We ask at which biaxial strain in the (001) plane the density of ZnSe (rock salt) reaches 6.226 g/cm³, within 0.007 g/cm³, and answer with mBEEF calculations in VASP. Runs are available at 0, +1, +2 and +3 % and at no other setting.

The first run, at +2 %, gives 6.152 g/cm³. The value so far is too low. Since stretching a crystal usually lowers its density, the search moves to +1 %, which gives 6.196 g/cm³.

From the last two runs, a linear estimate puts the target at about +0.3 %. The run at 0 %, the nearest available setting, returns 6.225 g/cm³. With this the search reaches 6.226 g/cm³ within the tolerance and stops.

The next table gives each run from the description above in its original order.

```
strain (%)  density (g/cm³)
2                     6.152
1                     6.196
0                     6.225
```